A target density among crystals of space group P4/mmm that contain oxygen

To find which of 8 crystals of space group P4/mmm that contain oxygen has a density of 5.092 g/cm³ within 0.060 g/cm³, we run PBE calculations in SIESTA 5.4.2, one candidate at a time. Below we list the mean atomic mass, which is already available for all candidates.

| candidate | mean atomic mass (u) |
|---|---|
| CdHgO2 | 86.2 |
| Sr2ZrTiO6 | 41.0 |
| Li4SO | 12.6 |
| Cd2SO | 68.2 |
| Ba2ZrTiO6 | 51.0 |
| Ca2ZrHfO6 | 44.6 |
| SrZr2SnO6 | 48.5 |
| Sr2HfTiO6 | 49.8 |

Looking at earlier results for crystals of space group P4/mmm that contain oxygen, a higher mean atomic mass usually comes with a higher density. The search makes use of this.

The first candidate is Ca2ZrHfO6, with a density of 5.279 g/cm³. Since the result is above the target, the next candidate should have a lower mean atomic mass. We pick Sr2ZrTiO6 (41.0 u), which gives 5.091 g/cm³. It therefore matches the target of 5.092 g/cm³, and the search is complete.